### Adjusting the biaxial strain in the (11-20) plane to set the volume per atom of MgO (P6_3/mmc)

The question here is which biaxial strain in the (11-20) plane brings the volume per atom of MgO (P6_3/mmc) to 11.31 Å³ within 0.01 Å³, and we address it with PET-OMat-S in UPET. Because the runs could be performed only at -2.4, -1.6, -0.8 and 0 %, the search for the wanted value is restricted to these settings.

We begin at 0 %, which yields 11.39 Å³. The value so far was too high. Because stretching a crystal usually gives it more volume, the next run used −1.6 %, which gave 11.23 Å³. Following a linear estimate of about −0.80 % from the last two runs, we take the closest available setting, −0.8 %, which gives 11.31 Å³. This meets the target of 11.31 Å³ within the tolerance, and the search stops.